**Finding the biaxial strain in the (0001) plane that gives ZrSe2 (CdI2 type) the wanted band gap**

The question is at which biaxial strain in the (0001) plane the band gap of ZrSe2 (CdI2 type) reaches 0.779 eV, within 0.010 eV. We answer it with TASK calculations in GPAW. The structures weren't relaxed again. They had been relaxed with PBE+D3(BJ) before. We can only run the calculation at a fixed set of settings, namely -1.5, -0.75, 0, +0.75 and +1.5 %.

Our first setting is -0.75 %, and it gives 0.688 eV. That's under the target, and a single run doesn't show the direction. So we try 0 %, and that gives 0.731 eV. Using a straight line through the two latest runs, we'd expect the target at about +0.84 %. We run the nearest setting, +0.75 %, and get 0.774 eV. So the result falls within the tolerance, and the search is finished after three runs.